Which of 10 crystals of space group P4/mmm that contain palladium has an elastic constant C33 of 254 GPa, within 9 GPa? To find out, the elastic constant C33 is calculated with PBEsol in VASP for one candidate at a time.

We begin from the formation energy of the candidates, taken from earlier calculations and given in the table that follows.

```
candidate	formation energy (eV/atom)
LiPd2Bi	-0.3081
BaPd2Bi2	-0.5003
K2PdCl4	-1.4188
NiPd	0.0373
CuPd2Sn	-0.4009
Y3Zn2Pd	-0.5383
InAu2Pd	-0.2944
VPd	-0.2203
K2PdF4	-2.1734
K2PdBr4	-1.2855
```

Earlier results for crystals of space group P4/mmm that contain palladium show that those with a higher formation energy mostly have a higher elastic constant C33. We use this to guide the choice among the candidates.

The search opens with K2PdBr4, which gives 20 GPa.

We are below the target, so a crystal with a higher formation energy comes next. For NiPd, with 0.0373 eV/atom, the value is 259 GPa.

Since the result falls within the tolerance, the search ends with this crystal.